**Dependence of the band gap of ZnSnS2 (P-6m2) on pressure**

This experiment determines, with rev-vdW-DF2 in VASP 6.6.1, the pressure at which ZnSnS2 (P-6m2) has a band gap within 0.020 eV of 0.407 eV. Calculations can be carried out at the following settings only: 0, 0.5, 1 and 1.5 GPa.

Starting at 0 GPa, the calculation yields 0.510 eV. The first run used an end setting of the range and its result was too high, so only settings on one side remain. The next is 1 GPa, which gives 0.301 eV.

Drawing a straight line through the two latest results puts the target near 0.49 GPa, so the next run is at 0.5 GPa. It gives 0.413 eV. With this result inside the tolerance, the search is concluded.